### Finding the pressure at which CoNi2Cu2 (R3m) reaches a target density

At which pressure does the density of CoNi2Cu2 (R3m) reach 9.63 g/cm³, within 0.03 g/cm³? Calculations with PBEsol in the unnamed code are used to find it. The choice of setting is restricted to 0, 5, 10 and 15 GPa.

A first calculation at 0 GPa yields 9.41 g/cm³.

The current value is too low. Since pressure raises the density, the next run uses 5 GPa, which gives 9.63 g/cm³.

That meets the target of 9.63 g/cm³. Search complete.